How to search crystals that contain oxygen for a target Debye temperature

Here we search among 14 crystals that contain oxygen for a Debye temperature of 807 K. A result within 20 K counts as a match. We calculate the candidates one after another with PBEsol in GPAW 26.7.0.

For each candidate, the mean atomic mass is already available. The table below lists it.

| candidate | mean atomic mass (u) |
|---|---|
| Ca3SeO2 (P-3m1) | 38.53 |
| YVPb2O6 (Amm2) | 65.02 |
| LaLuO3 (P3m1) | 72.38 |
| AlInO3 (R3c) | 37.96 |
| Si2GeSnO8 (Pm) | 31.29 |
| Ba2TiPbO6 (P4mm) | 62.57 |
| KNaTaNbO6 (Pmmm) | 43.19 |
| Ca2NbAlO6 (Fm-3m) | 29.60 |
| AlInO3 (Cc) | 37.96 |
| MgSiO3 (R3c) | 20.08 |
| BiO2 (fluorite) | 80.33 |
| ScAl2InO6 (P-3m1) | 30.97 |
| SrTeO3 (P2_1/m) | 52.64 |
| CaAlBiO (P6_3mc) | 73.01 |

Let us use what is already known about crystals that contain oxygen. For these crystals, earlier results show that a higher mean atomic mass mostly comes with a lower Debye temperature, and this helps us decide which candidate to try.

To begin, we calculate Ba2TiPbO6 and obtain a Debye temperature of 440 K.

Too low. So the next pick has a lower mean atomic mass. Si2GeSnO8, with 31.29 u, gives 795 K.

Because this result is within the tolerance, this crystal is the one we were looking for.